Out of 13 films that contain gallium, we look for one with a work function of 4.9 eV, within 0.1 eV, and compute the work function one candidate at a time with PBEsol in VASP 6.6.1. From earlier calculations we already have the mean nearest-neighbour distance of each candidate, and we put them in a table.

| candidate | crystal structure | film | mean nearest-neighbour distance (Å) |
|---|---|---|---|
| TiGaCo2(110) | – | 8 Å, Ga at the surface | 2.43 |
| GaBP2(11-20) | R3m | 5.3 Å | 2.03 |
| Ti3AlGaIn(100) | – | 8 Å, In at the surface | 2.75 |
| Ti2GaSeS2(100) | C2 | 3.5 Å | 2.44 |
| GaIn2Sb3(010) | Imm2 | 6.8 Å | 2.74 |
| ZnGaNi2(110) | P4/mmm | 4.0 Å | 2.47 |
| Sc2TiNbGa4(110) | – | 8 Å, Ti at the surface | 2.79 |
| MnGaNi2(100) | I4/mmm | 7.5 Å | 2.44 |
| GaSb(100) | I-4m2 | 10.9 Å | 2.86 |
| GaNiIrBi(100) | Pmn2_1 | 7.8 Å | 2.49 |
| Ga2In3Sb5(100) | C2 | 5.0 Å | 2.76 |
| Li3Al2Ga2In(110) | – | 9 Å, In at the surface | 2.68 |
| Al5Ga2Cu7(11-20) | – | 10 Å, Ga at the surface | 2.48 |

If we look at earlier results for films that contain gallium, a larger mean nearest-neighbour distance mostly comes with a smaller work function. We choose the next candidate with that in mind.

The first candidate is Al5Ga2Cu7(11-20), which gives 4.3 eV.

That lands too low. We choose GaBP2(11-20), which has a smaller mean nearest-neighbour distance of 2.03 Å, and get 5.2 eV.

Since we're above the target, we try TiGaCo2(110), with its larger mean nearest-neighbour distance of 2.43 Å. It gives 4.9 eV.

That is the one we want, so we stop the search after three runs.